In this exercise we look among 9 crystals of space group Pm for one with a density of 9.42 g/cm³, within 0.10 g/cm³. The density is calculated for one candidate at a time with PBE in VASP. For each candidate we already know the mean atomic mass, as listed below.

```
candidate      mean atomic mass (u)
Al2Ga2AsP2N                      43
Mg2Zn3CdO6                       38
Ni3Ag3Sn2                        92
Ti3WSi4                          55
Nb3S2O2                          54
GaAl3As4                         56
ScAl7N8                          22
Zn6Hg4Te5Se4S                   109
TiTaNb2O8                        45
```

We can guide the search with a trend seen in earlier results for crystals of space group Pm: where the mean atomic mass is higher, the density is mostly higher as well. The calculation for Ti3WSi4, our first candidate, yields 6.23 g/cm³. Too low. A crystal with a higher mean atomic mass should bring us closer, so we try Ni3Ag3Sn2 with 92 u, which gives 9.37 g/cm³. This is the crystal we wanted, found after two runs.